Using revPBE+D3(BJ) in CP2K 2026.2, we look for the pressure that brings the lattice parameter c of MgGeO3 (R-3) to 13.709 Å, within 0.010 Å. The set of allowed settings is limited to 0, 1.5, 3 and 6 GPa.

The search begins with a run at 0 GPa, which gives 13.807 Å. To correct a value that is too high, we use the fact that pressure usually shortens the lattice parameters. This leads to 3 GPa, and the run gives 13.707 Å. With 13.707 Å at 3 GPa, the target is reached, and the search is complete. For exactly 13.709 Å, interpolation between the runs gives a setting of about 2.94 GPa.